Exercise: at which biaxial strain in the (001) plane does the density of Cs2PdI6 (I4/mmm) reach 5.338 g/cm³, within 0.010 g/cm³? We answer this with WC calculations in GPAW. Consider only -1, -0.5, 0, +0.5 and +1 %, since runs at any other setting are not possible here.

A first calculation at +1 % gives 5.249 g/cm³. With the value too low, the next setting is chosen on the side indicated by the fact that stretching a crystal usually lowers its density. This is +0.5 %, and the result is 5.297 g/cm³. A straight line through the last two runs reaches the target at about +0.07 %. The nearest available setting is 0 %, which gives 5.344 g/cm³. Result: 0 %, with 5.344 g/cm³, which is within tolerance of the target 5.338 g/cm³.